The aim is to find, among 11 crystals that contain antimony, one with a c-axis lattice thermal conductivity at 300 K of 9.95 W/(m K), within 0.80 W/(m K). Candidates are calculated one at a time with PET-MAD-S 1.6 in UPET 0.3.1.

Each candidate's Debye temperature, known from earlier calculations, is given in the following table.

```
candidate    structure  elastic Debye temperature (K)
Al2GaSbAs2        P3m1                          319.9
Al3Sb2As         I-4m2                          308.4
Cu2AgSbSe4       I-42m                          190.1
Al3GaInSb5         R3m                          243.6
Al2BSbP2          P3m1                          474.8
Al3Ga3Sb5As       P3m1                          276.3
Ga7Sb6As           R3m                          258.1
In6SbAs3P2        P3m1                          239.1
GaIn2SbAs2        P3m1                          232.1
Ga5SbAsP3          R3m                          349.8
In7Sb2As4P         R3m                          223.2
```

Guiding the choice here is a trend from earlier results for crystals that contain antimony, in which a higher Debye temperature mostly comes with a higher c-axis lattice thermal conductivity at 300 K. First, Al3Ga3Sb5As is calculated, giving 17.85 W/(m K). Since the result is too high, In7Sb2As4P is chosen for its lower Debye temperature (223.2 K). It gives 8.63 W/(m K). Drawing a straight line through the last two results points to a Debye temperature of about 230.8 K. GaIn2SbAs2, with 232.1 K, is nearest among those left and gives 9.43 W/(m K). Here the result falls within the tolerance, identifying this crystal as the one looked for.